The question is at which share of Mg replaced by Cd the lattice parameter a of MgZnS2 (P3m1) reaches 3.952 Å, within 0.003 Å. I answered it with calculations using MACE-MPA-0 in MACE 0.3.16. Runs were only possible at 0, 33.3, 66.7 and 100 %, so the answer is limited to those points.

A first run at 66.7 % yields 3.987 Å.

That is too high, and one run doesn't show which way to go, so the second run is at 0 %. It gives 3.954 Å.

That matches 3.952 Å within tolerance, so the search is done.